Using VASP 6.6.1 with PBEsol, we calculate the minimum optical phonon frequency of one candidate at a time until one of the 8 crystals that contain gold comes within 3.0 cm⁻¹ of 42.3 cm⁻¹.

Before starting, it helps to look at what is already known. The bulk modulus of each candidate has been calculated before and is given below.

```
candidate           bulk modulus (GPa)
NbAu3Te3Se (R3m)                  33.4
Ag2AuSn (P-3m1)                   99.7
Li2AuGe (F-43m)                   72.0
Sr2CuAuO4 (C2/m)                  92.8
InCu2Au (P3m1)                   118.5
Ti2CuAu (P4mm)                   154.8
CdAu3 (Cu3Au type)               146.9
ScAuTeS (Pmm2)                    44.4
```

The search is guided by a trend seen in earlier results for crystals that contain gold, where a higher bulk modulus mostly goes with a higher minimum optical phonon frequency. We start with CdAu3. Its minimum optical phonon frequency is 74.8 cm⁻¹. Since we are above the target, we move to a lower bulk modulus. The candidate is InCu2Au (118.5 GPa), and it gives 48.5 cm⁻¹. From the last two results, a straight line suggests a bulk modulus of roughly 111.8 GPa. Among the candidates still open, Ag2AuSn is closest with 99.7 GPa. It gives 43.4 cm⁻¹. This result agrees with 42.3 cm⁻¹ within the tolerance, and the search ends with this crystal after three runs.